At what pressure does the lattice parameter b of ZrHfTi2Si4 (Pmmm) come to 4.36 Å within 0.01 Å? I determined this with PBEsol calculations in VASP. The available runs cover 0, 3, 6 and 12 GPa and nothing in between.

Starting at 6 GPa, I obtain 4.26 Å. At this point the value was too low, and it is known that pressure usually shortens the lattice parameters. Following that, I tried 0 GPa, which gave 4.36 Å. This lies close enough to the target of 4.36 Å, and I stopped after two runs.